**The density of GaIn3P4 (Pm) as a function of the share of In replaced by Al**

This section asks which share of In replaced by Al gives GaIn3P4 (Pm) a density of 4.6 g/cm³, within 0.1 g/cm³. Each run is a PET-MAD-S 1.6 calculation in UPET. Runs can be carried out at 0, 33.3, 66.7 and 100 % but not in between or beyond these settings.

The search begins at 33.3 %, with a result of 4.1 g/cm³. This is too low, and a single run does not show which way to go, so a second run follows at 100 %. It gives 2.8 g/cm³. A linear estimate from the last two results puts the target near 8 %. We therefore run at 0 %, the closest available setting, and obtain 4.6 g/cm³. Since this lies within the tolerance, no further runs are needed.